**Determination of the strain along [1-100] under uniaxial stress at which Hf2Ti2C3N (R3m) attains a prescribed mean nearest-neighbour distance**

The strain along [1-100] under uniaxial stress at which the mean nearest-neighbour distance of Hf2Ti2C3N (R3m) attains 2.1951 Å, to within 0.0010 Å, is to be determined. For this purpose, calculations are carried out with PBE using VASP 6.6.1. The settings open to calculation are restricted to -1.6, -0.8, 0, +0.8 and +1.6 %.

At 0 %, the first run yields 2.2149 Å. The value obtained so far is too high. Since stretching a crystal usually moves its atoms apart, the next run is made at -1.6 %, which gives 2.1948 Å. The deviation from the target of 2.1951 Å is within the tolerance, so the search stops here, after two runs in all.